This section determines the strain along [0001] under uniaxial stress at which ZrGe2N4 (R3m) has a minimum direct gap of 0.675 eV, within 0.010 eV, using WC in SIESTA. Geometries come from an earlier relaxation with PBEsol. Calculations can only be run at -1.5, 0, +1.5 and +3 %.

A first run at 0 % results in 0.861 eV.

Too high so far. A single run cannot show the direction, so the next run is at +1.5 %, which gives 0.742 eV.

According to a straight line through the last two runs, about +2.3 % should meet the target. The run at +3 %, the closest setting, gives 0.678 eV.

Since the result falls within the tolerance of the target, the search ends.

For reference, the complete set of runs is tabulated here in chronological order.

| strain (%) | minimum direct gap (eV) |
|---|---|
| 0 | 0.861 |
| 1.5 | 0.742 |
| 3 | 0.678 |